I looked for the share of In replaced by Al at which GaIn2Te3 (C2/m) has a lattice parameter c of 11.7092 Å, allowing 0.0200 Å either way, and used LDA in CP2K 2026.2 for every run. The available settings are 0, 25, 50, 75 and 100 %. No runs are possible between or beyond these values.

At 50 %, the first run gave 11.8839 Å. The result lies above the target, but one run says nothing about the direction, so I added a run at 75 %. That gave 11.7195 Å. Since this lies within the tolerance, no further runs were needed. The search took two runs in total.